Calculations with PET-OMAD-S in UPET search 13 crystals of four elements for a density of 4.87 g/cm³, within 0.20 g/cm³. One candidate is calculated at a time.

The table lists the candidates with their known mean atomic mass.

| candidate | structure | mean atomic mass (u) |
|---|---|---|
| GaInBiSb | R3m | 129 |
| GaIn2SbAs2 | P3m1 | 95 |
| Al2Ga2As3N | P-4m2 | 54 |
| TiNb5AlRu7 | Amm2 | 89 |
| Hg4Te2SeS | R3m | 146 |
| GaInAsN | P3m1 | 68 |
| Zn2Cd4TeS5 | P3m1 | 72 |
| Mg2CdBiCl3 | P4/mmm | 68 |
| Rb2ScTlCl6 | Fm-3m | 63 |
| MgGeBiP | R3m | 84 |
| AlGaInSb3 | Cm | 96 |
| Al6Sb2AsP3 | P3m1 | 48 |
| MgScTaAs | Pmmn | 81 |

In crystals of four elements, the mean atomic mass and the density mostly rise together, as earlier results show. Those with a higher mean atomic mass thus tend to have a higher density. This guided the search. Al6Sb2AsP3 is calculated first. Its density comes out as 3.38 g/cm³. This lies below the target. A higher mean atomic mass is needed. Zn2Cd4TeS5 has 72 u and gives 4.95 g/cm³. This crystal is therefore the one sought.